The task is to find, among 10 crystals that contain niobium, one whose formation energy equals -1.43 eV/atom within 0.04 eV/atom. Each candidate is calculated in turn with GPAW 26.7.0 at the PBE+D3(BJ) level.

Earlier calculations have given the mean nearest-neighbour distance for every candidate. These values are collected below.

<table>
<tr><th>candidate</th><th>structure</th><th>mean nearest-neighbour distance (Å)</th></tr>
<tr><td>TaNbCl8</td><td>C2</td><td>2.371</td></tr>
<tr><td>NbReS4</td><td>P-3m1</td><td>2.422</td></tr>
<tr><td>NbW2MoSe8</td><td>P-6m2</td><td>2.546</td></tr>
<tr><td>NbW3S8</td><td>Pmm2</td><td>2.413</td></tr>
<tr><td>NaNbSb2O6</td><td>P4mm</td><td>2.070</td></tr>
<tr><td>NbMoTe2Se2</td><td>P3m1</td><td>2.623</td></tr>
<tr><td>Nb2Se3S</td><td>P-3m1</td><td>2.547</td></tr>
<tr><td>NbMo2Se3S3</td><td>Cm</td><td>2.448</td></tr>
<tr><td>NbInP2Br2</td><td>P2/m</td><td>2.551</td></tr>
<tr><td>NbWSn2S8</td><td>Cm</td><td>2.442</td></tr>
</table>

In earlier results for crystals that contain niobium, the mean nearest-neighbour distance and the formation energy mostly rise together: a larger mean nearest-neighbour distance is accompanied by a higher formation energy. The choice of candidates follows this trend.

A first calculation is made for NbWSn2S8, giving -0.53 eV/atom.

As the value lies above the target, NaNbSb2O6 is selected, having a smaller mean nearest-neighbour distance of 2.070 Å. It gives -1.70 eV/atom.

As the value lies below the target, TaNbCl8 is selected, having a larger mean nearest-neighbour distance of 2.371 Å. It gives -1.43 eV/atom.

This is the crystal that was sought, and the search ends after three runs.